This search goes through 9 crystals of space group Cm one at a time, calculating the formation energy with PBEsol in VASP, until one reaches −1.47 eV/atom within 0.06 eV/atom. The volume per atom of each candidate is known from earlier calculations:

```
candidate    volume per atom (Å³)
CdGe2SnAs4                  24.41
Al5Sb3AsP                   25.98
GaIn3Sb3As                  31.38
AlIn4Sb5                    33.50
Ca2Si2P3Br3                 24.63
Co2NiPt5Si8                 13.59
Si2Ge3Sn3                   26.20
AlGa5Sb6                    28.68
KLaC2O6                     13.36
```

As a guide: in earlier results for crystals of space group Cm, a larger volume per atom usually came with a higher formation energy.

1. Starting with Al5Sb3AsP: −0.23 eV/atom.
2. That is too high, so a crystal with a smaller volume per atom is next: Co2NiPt5Si8, whose volume per atom is 13.59 Å³. It gives −0.72 eV/atom.
3. As the result is above the target, the next candidate should have a smaller volume per atom. KLaC2O6, at 13.36 Å³, comes out at −2.21 eV/atom.

Search closed without a match. On the results so far and the rule guiding the search, the crystal sought should have a volume per atom between 13.36 Å³ and 13.59 Å³, but none of the untried candidates falls in that range. The nearest result was that of KLaC2O6, at −2.21 eV/atom.